For WS2 (P6_3/mmc), the question is which number of layers gives an electron affinity of 4.338 eV within 0.020 eV. Each run is an LDA calculation in GPAW. Calculations are available only at 1, 2, 3 and 5 layers.

The first run, at 1 layer, gives 3.954 eV. Because the first run, at the end of the range, gave too low a value, all remaining candidates lie on one side. The next is 3 layers, with a result of 4.267 eV. The last step went the right way but not far enough, so 5 layers is next. It gives 4.340 eV. This value is close enough to 4.338 eV, so no further runs are needed. Total: three runs.